The maximum zone-centre phonon frequency without LO shift of crystals of space group P3m1 that contain carbon and the choice of one crystal to match a target

We searched among 15 crystals of space group P3m1 that contain carbon for one with a maximum zone-centre phonon frequency without LO shift of 779 cm⁻¹, within 10 cm⁻¹, calculating the maximum zone-centre phonon frequency without LO shift of one candidate at a time with MACE-MPA-0 in MACE. Before the search, we gathered the mean nearest-neighbour distance of each candidate from earlier calculations:

```
candidate    mean nearest-neighbour distance (Å)
Si4SnC5                                   1.9157
HfSi3C4                                   1.9346
Ti2NbSiC4                                 2.0059
Ti3Nb3C4                                  2.1357
NbVC                                      2.0943
Ta2W2CN3                                  2.1555
Ti2SnCN2                                  2.1876
TiSi2SnC2                                 2.0711
TiVCN                                     2.0760
HfSnPbC                                   2.4523
HfTa4NbC2N4                               2.2281
TaNb2CN2                                  2.2375
Hf3Mo3CN5                                 2.2109
Ta2VWC2                                   2.1318
TiWC                                      2.1071
```

Earlier data on crystals of space group P3m1 that contain carbon showed a larger mean nearest-neighbour distance mostly paired with a lower maximum zone-centre phonon frequency without LO shift. The next candidate was chosen with this in mind.

1. Starting with NbVC, we found a maximum zone-centre phonon frequency without LO shift of 516 cm⁻¹.
2. Since the value was below the target, the search moved to a smaller mean nearest-neighbour distance with Si4SnC5, at 1.9157 Å, which gave 826 cm⁻¹.
3. Drawing a straight line through the last two results, we estimated that the target lay at a mean nearest-neighbour distance of about 1.9428 Å. The closest remaining candidate was HfSi3C4 (1.9346 Å), which gave 778 cm⁻¹.

This crystal fell within the tolerance, so the search was complete after three runs.